Here I looked for the biaxial strain in the (11-20) plane that gives Al2AsP (P3m1) a strain normal to the plane of −1.303 %, allowing a deviation of 0.200 %. All runs used r2SCAN in GPAW. Since the calculations can only be done at -2.4, -1.2, +1.2 and +2.4 %, the question really comes down to which of these settings gets closest.

A first run at −2.4 % gives 1.725 %. The current result is too high, and a crystal that is stretched in a plane usually gets thinner across it. Putting those two together, the next setting to try was −1.2 %. It gave 0.809 %.

If the value changed linearly, the target would be reached near +1.6 %. So the next run is at +1.2 %, the nearest setting available, giving −0.705 %. Drawing a straight line through the last two results puts the target at roughly +2.1 %. The closest setting I could use is +2.4 %, and it gives −1.320 %. This result is within the tolerance, which ends the search.